Search among crystals that contain strontium for a given shear modulus

Among 10 crystals that contain strontium, one with a shear modulus of 40.35 GPa, within 1.00 GPa, is sought. The shear modulus is obtained with SevenNet-0 in SevenNet, one candidate per run. The following values of the formation energy come from earlier calculations on the candidates.

| candidate | structure | formation energy (eV/atom) |
|---|---|---|
| SrTi2PbO6 | Pmm2 | -2.772 |
| SrHfO3 | cubic perovskite | -3.399 |
| SrCa3In2Pd4 | P1 | -0.705 |
| BaSrZrNbO6 | Pmmm | -2.999 |
| Sr2CaO3 | P-3m1 | -2.814 |
| Sr2HfPbO6 | Fm-3m | -2.524 |
| BaSrIrO4 | I4mm | -1.928 |
| SrRu2PbO6 | P4/mmm | -1.354 |
| Sr5CaGeSnO2 | Amm2 | -1.514 |
| BaSrIn2O5 | Cc | -2.123 |

The candidates are crystals that contain strontium. For such crystals that contain strontium, earlier results link a higher formation energy with a lower shear modulus in most cases. The choice relies on this link.

1. The first calculation, for BaSrZrNbO6, yields a shear modulus of 57.55 GPa.
2. Since the value is above the target, a crystal with a higher formation energy is chosen next. This is Sr2HfPbO6 (-2.524 eV/atom), which gives 44.03 GPa.
3. On a linear estimate, the target corresponds to a formation energy of about -2.395 eV/atom. Among the candidates not yet tried, BaSrIn2O5 is closest with -2.123 eV/atom. Its result is 40.70 GPa.

This crystal meets the target, which ends the search.